A search over thickness of a film with (101) faces for the wanted electron affinity of ZrO2 (P4_2/nmc)

Take ZrO2 (P4_2/nmc). We change its thickness of a film with (101) faces until the electron affinity is 2.879 eV, within 0.002 eV. The calculations are r2SCAN, done in the unnamed code. There are runs at 5.9, 8.8, 11.8 and 14.7 Å. Those are the only settings we can use.

The search begins at 5.9 Å, which gives 2.783 eV. At the extreme setting used first, the computed value is too low. The remaining settings lie on a single side, and 8.8 Å is taken next. It gives 2.861 eV.

Still short of the target, though moving the right way. At 11.8 Å we get 2.874 eV. That step went the right way, but not far enough. So we go further, to 14.7 Å. It gives 2.878 eV. That result falls inside the tolerance. The search ends here, with four runs in total.

Below is the full list of runs. Each row is one run, in the order it was made.

```
thickness (Å)  electron affinity (eV)
5.9                             2.783
8.8                             2.861
11.8                            2.874
14.7                            2.878
```